For Al6As5P (Pm), the lattice parameter a depends on the share of As replaced by Sb. Using PBEsol in VASP 6.6.1, we search for the share of As replaced by Sb that gives 7.218 Å, within 0.020 Å. Consider only 0, 40, 60, 80 and 100 %, since runs at any other setting are not possible here.

The first run, at 100 %, gives 7.404 Å. The first value is too high, and it was obtained at an end of the range. Only one direction is left. Setting 60 % gives 7.212 Å. The tolerance is satisfied, and the search is complete. The exact value 7.218 Å corresponds, by interpolation between runs, to about 61.3 %.